The aim is to find, among 8 films that contain zinc, a crystal whose band gap is 2.786 eV within 0.060 eV. We calculate one candidate after another, using PBEsol in Quantum ESPRESSO.

From earlier calculations, the mean nearest-neighbour distance of each candidate is already known, and the table below lists these values.

| candidate | crystal structure | film | mean nearest-neighbour distance (Å) |
|---|---|---|---|
| ZnSiN2(100) | Pna2_1 | 13.1 Å | 1.7739 |
| Zn2BeS3(11-20) | P3m1 | 7.3 Å | 2.1587 |
| CaZnAg(001) | C2/m | 21.1 Å | 2.7627 |
| ZnBe3Se2S2(11-20) | R3m | 3.6 Å | 2.0845 |
| MgZnCdTe3(10-10) | P6_3mc | 3.9 Å | 2.6581 |
| Zn2Cd2Te3Se(11-20) | – | 9 Å, Se at the surface | 2.5637 |
| ZnBeO2(110) | I-42d | 4.5 Å | 1.6408 |
| Zn2Cd2TeSe3(010) | Cm | 8.4 Å | 2.4843 |

For films that contain zinc, earlier results suggest that the band gap is mostly smaller where the mean nearest-neighbour distance is larger. We let this guide the search.

Our first choice is ZnSiN2(100). Its band gap is 2.114 eV. That is too low, so next comes a crystal with a smaller mean nearest-neighbour distance: ZnBeO2(110), whose mean nearest-neighbour distance is 1.6408 Å. It gives 2.823 eV. The value agrees with the target within the tolerance, and the search is complete after two runs.